This section asks which of 9 crystals that contain phosphorus reaches an effective hole mass of 0.323 mₑ, to within 0.010 mₑ. Candidates are calculated one by one with PBE in VASP. Earlier calculations provide the minimum direct gap of the candidates. The following table summarises them.

| candidate | structure | minimum direct gap (eV) |
|---|---|---|
| SiPSe3 | P2_1/c | 1.38 |
| Al5As2P3 | Imm2 | 1.50 |
| Al4GaAs2P3 | Imm2 | 1.47 |
| Ga6AsP5 | C2 | 1.32 |
| Y2BeP2S | P-6m2 | 1.41 |
| Ga4InP5 | Imm2 | 1.19 |
| Ga4As3P | P-43m | 0.48 |
| Ga4AsP3 | P-43m | 1.16 |
| B2PN | P3m1 | 0.92 |

For crystals that contain phosphorus, earlier results link minimum direct gap and effective hole mass. Those with a larger minimum direct gap mostly have a larger effective hole mass. This relation guides the choice.

1. Beginning with Ga4As3P, the calculated effective hole mass is 0.080 mₑ.
2. Being below the target, this calls for a candidate with a larger minimum direct gap. B2PN, at 0.92 eV, gives 0.326 mₑ.

The result meets the target of 0.323 mₑ within the tolerance. This crystal is the one sought, and the search ends after two runs.